**Matching a desired maximum zone-centre phonon frequency without LO shift across crystals that contain tungsten**

To find which of 11 crystals that contain tungsten reaches a maximum zone-centre phonon frequency without LO shift of 316.9 cm⁻¹ within 6.0 cm⁻¹, the candidates are calculated one after another with VASP at the PBE+D3(BJ) level.

Each candidate's mean atomic mass, known from the outset, is collected in the table that follows.

```
candidate          mean atomic mass (u)
WMoTe2Se2 (P3m1)                    115
WTeS (P-6m2)                        114
W2Se3S (P3m1)                       106
W2SeS3 (P3m1)                        90
W3MoS8 (P-6m2)                       75
WS2 (P6_3/mmc)                       83
WMo3Se3S5 (Pm)                       72
WMoS4 (P-3m1)                        68
TaNbW2Se8 (P-6m2)                   106
WMo3S8 (Pmm2)                        61
W3MoTe2Se6 (Pmm2)                   115
```

Earlier results for crystals that contain tungsten show that those with a higher mean atomic mass mostly have a lower maximum zone-centre phonon frequency without LO shift, and this trend guided the choice of candidates.

The search starts with W3MoS8, for which the calculation gives 467.2 cm⁻¹.

Because the last value is too high, WMoTe2Se2 is chosen next for its higher mean atomic mass of 115 u, yielding 319.8 cm⁻¹.

The crystal thus satisfies the requirement, and the search concluded after two runs.